### The pressure at which Si6GeSn (R3m) reaches a chosen lattice parameter a

We look for the pressure that brings the lattice parameter a of Si6GeSn (R3m) to 7.92 Å, allowing a deviation of 0.01 Å. Each run uses PBE in VASP. Only the settings 0, 1, 2 and 3 GPa are available for the runs, so the answer has to be one of these.

We start at 0 GPa. The result is 7.99 Å.
The value so far is too high. Since pressure usually shortens the lattice parameters, the next setting to try is 1 GPa, which gives 7.95 Å.
From a straight line through the two latest points, the target should be near 1.8 GPa. At 2 GPa, the nearest possible setting, we get 7.92 Å.
The search is therefore complete after three runs, with the result within the tolerance.